Among 15 crystals of space group Imm2, one with a bulk modulus of 159 GPa (tolerance 9 GPa) is sought. Each candidate is calculated in turn with SevenNet-0 in SevenNet 0.13.0.

Mean nearest-neighbour distance for each candidate, from earlier calculations:

\begin{tabular}{lr}
\hline
candidate & mean nearest-neighbour distance (Å) \\
\hline
Nb2CN & 2.239 \\
In3SbAsP & 2.674 \\
Nb2VSnO8 & 2.013 \\
GaIn2Sb3 & 2.764 \\
Co3Pd & 2.512 \\
MgSiO3 & 1.819 \\
VW3Si7Ge & 2.581 \\
HfSiGeSnO8 & 1.878 \\
GaInCu2O4 & 1.915 \\
NbW3Si7Ge & 2.618 \\
GaIn4As5 & 2.606 \\
TaNb3N4 & 2.179 \\
HfTiSiGeO8 & 1.866 \\
TaW3Si7Ge & 2.616 \\
MnCoSn2 & 2.624 \\
\hline
\end{tabular}

The choice is guided by earlier results for crystals of space group Imm2: a larger mean nearest-neighbour distance mostly means a lower bulk modulus.

The first run, for HfSiGeSnO8, gives 218 GPa.

Too high, hence TaNb3N4, with mean nearest-neighbour distance 2.179 Å, which is larger. It gives 305 GPa.

TaNb3N4 moves away from the target, so mean nearest-neighbour distance is not the only factor. Continuing. To come down, the search turns to a larger mean nearest-neighbour distance: GaIn2Sb3 (mean nearest-neighbour distance 2.764 Å) yields 37 GPa.

By a straight line through the last two results, the target lies at a mean nearest-neighbour distance of about 2.498 Å, so Co3Pd (2.512 Å) is next: 161 GPa.

So this crystal is the one sought.